Using PBE in Quantum ESPRESSO, I calculated the formation energy for one candidate at a time, to find which of 12 crystals of four elements reaches -2.508 eV/atom within 0.100 eV/atom.

The mean atomic mass is already known for every candidate and is listed below:

| candidate | structure | mean atomic mass (u) |
|---|---|---|
| ScAl2InO6 | P2_1/c | 31.0 |
| CrFeBSb | Pmn2_1 | 60.1 |
| Y2AlGaN4 | Pmm2 | 41.3 |
| Sr2TiPbO6 | P4mm | 52.6 |
| Sc2Al2InN5 | R-3m | 32.9 |
| Zr2TiVSi4 | Pmm2 | 49.2 |
| Ga3InSb2As2 | Amm2 | 89.7 |
| ZnCdSnO3 | Imm2 | 57.4 |
| YScSi2O7 | C2 | 27.5 |
| Zn2SnPCl3 | P4/mmm | 55.3 |
| Mg4TeSe2S | I-42m | 51.9 |
| Sc2ZrRu3P3 | Amm2 | 64.1 |

The search was guided by a trend seen in earlier results for crystals of four elements, namely that a higher mean atomic mass mostly comes with a higher formation energy.

I began with Zn2SnPCl3, whose formation energy came out as -0.577 eV/atom. The result being too high, the next candidate was YScSi2O7, which has a lower mean atomic mass (27.5 u). It gave -3.182 eV/atom. Joining the last two results by a straight line suggests a mean atomic mass of about 34.7 u. I took Sc2Al2InN5 (32.9 u), the nearest of those left, and obtained -1.096 eV/atom. A linear estimate from the last two results gives a mean atomic mass of about 29.2 u. The closest remaining candidate is ScAl2InO6, with 31.0 u, which gave -2.578 eV/atom. This is the crystal sought. The search took four runs in total.